## The strain along [11-20] under uniaxial stress at which Ga3InSe4 (P3m1) has the wanted volume per atom

Goal: find the strain along [11-20] under uniaxial stress at which Ga3InSe4 (P3m1) has a volume per atom of 25.694 Å³ (±0.020 Å³). All runs used PBE+D3(BJ) in GPAW. Runs are only available at -1.5, -0.75, 0, +0.75 and +1.5 %.

I started at 0 % and got 25.596 Å³. The value is too low, and since stretching a crystal usually gives it more volume, the next run uses +0.75 %. It gives 25.690 Å³. That meets the target of 25.694 Å³ within the tolerance, so no further runs are needed.